A screen of crystals of space group C2/m for a given longitudinal speed of sound

The aim is to find, among 12 crystals of space group C2/m, one with a longitudinal speed of sound of 7.542 km/s (tolerance 0.100 km/s). Candidates are calculated one by one using SevenNet-0 in SevenNet.

For each candidate, the volume per atom is already known from earlier calculations and is given here.

| candidate | volume per atom (Å³) |
|---|---|
| Hf2TiWC4 | 11.39 |
| BaSrO4 | 20.00 |
| TaNb3C2N2 | 11.22 |
| La2LuAlO6 | 12.95 |
| Mg5SnO6 | 10.87 |
| ZrHfTi4N6 | 10.40 |
| Mg2V2O7 | 12.61 |
| Zr2Hf2NbN5 | 11.84 |
| Ba2Cu3AgO4 | 17.73 |
| Zr5C2N3 | 12.68 |
| HfTaRu2O8 | 11.69 |
| Li3AlGa2S6 | 16.59 |

Earlier results for crystals of space group C2/m show that those with a larger volume per atom mostly have a lower longitudinal speed of sound, and this guided the choice of candidates. Hf2TiWC4 is calculated first and gives 5.934 km/s. To bring the value up, a candidate with a smaller volume per atom is needed. ZrHfTi4N6, whose volume per atom is 10.40 Å³, gives 7.585 km/s. This crystal meets the target within the tolerance, and the search finished after two runs.